Picking one of the crystals that contain carbon by its bulk modulus

Which of these 10 crystals that contain carbon has a bulk modulus of 249.84 GPa, within 7.00 GPa? To find out, I calculate the bulk modulus for one candidate at a time with MACE-MPA-0 in MACE 0.3.16.

Earlier calculations give the formation energy for every candidate, as follows:

```
candidate	structure	formation energy (eV/atom)
NbC	zinc blende	0.0122
Hf3Nb3C5	Cm	-0.8083
Zr2Hf3CN4	Immm	-1.6643
HfTiC2	P4/nmm	-0.8935
TaNb3C2N2	R-3m	-0.7548
ZrSi5Ge2C4	R3	0.1035
Nb2Si3C5	R3m	-0.0829
V2GeSnC2	P3m1	0.3312
SiGe3C2S2O2	P1	-0.3756
Ta3RuC2	P6_3/mmc	-0.4986
```

For crystals that contain carbon, earlier results suggest that the formation energy and the bulk modulus mostly move in opposite directions: a higher formation energy tends to mean a lower bulk modulus. I chose the candidates with this in mind.

Starting with Nb2Si3C5, the result was 186.31 GPa. That is too low, so the next candidate has a lower formation energy: Ta3RuC2, with -0.4986 eV/atom. It gave 253.10 GPa. Since that is close enough to 249.84 GPa, this crystal is the one the search was meant to find, and the search ends after two runs.